Finding the biaxial strain in the (001) plane at which Mn2FeNi9 (Cmmm) reaches a set maximum atomic spin moment

Problem: at which biaxial strain in the (001) plane does the maximum atomic spin moment of Mn2FeNi9 (Cmmm) reach 3.15 μB, within 0.01 μB? Calculations with PBEsol in Quantum ESPRESSO answer this. Results can be obtained for -2, -1, 0, +1 and +2 %, and for no other settings.

Run one is made at 0 % and gives 3.10 μB. The result lies below the target. To find the direction, a second run is made at +2 %: 3.14 μB. The search therefore ends here, after two runs, with a result close enough to 3.15 μB.